## Search among crystals with the rutile structure for a target lattice parameter a

Among 9 crystals with the rutile structure, the one with a lattice parameter a of 4.5663 Å, within 0.0800 Å, is sought. The lattice parameter a is calculated with PET-MAD-S 1.6+D3(BJ) in UPET 0.3.1 for one candidate at a time.

For all candidates, the mean atomic mass is available in advance, as listed below.

\begin{tabular}{lr}
\hline
candidate & mean atomic mass (u) \\
\hline
MgCl2 & 31.74 \\
MgH2 & 8.77 \\
RuSn2 & 112.83 \\
MgBr2 & 61.37 \\
GeO2 & 34.88 \\
HgF2 & 79.53 \\
TiO2 & 26.62 \\
MgF2 & 20.77 \\
SrF2 & 41.87 \\
\hline
\end{tabular}

In earlier results for crystals with the rutile structure, the lattice parameter a is mostly larger when the mean atomic mass is higher. The selection of candidates is based on this. The first candidate is SrF2, for which a lattice parameter a of 5.4745 Å is obtained. This result is above the target, so a crystal with a lower mean atomic mass is taken next: MgH2, whose mean atomic mass is 8.77 u. It gives 4.4282 Å. From the last two results, a linear estimate points to a mean atomic mass of roughly 13.14 u. Among those left, MgF2 is closest with 20.77 u. It returns 4.6018 Å. Since 4.6018 Å, obtained for MgF2, is within the accepted tolerance, MgF2 is taken as the result of the search.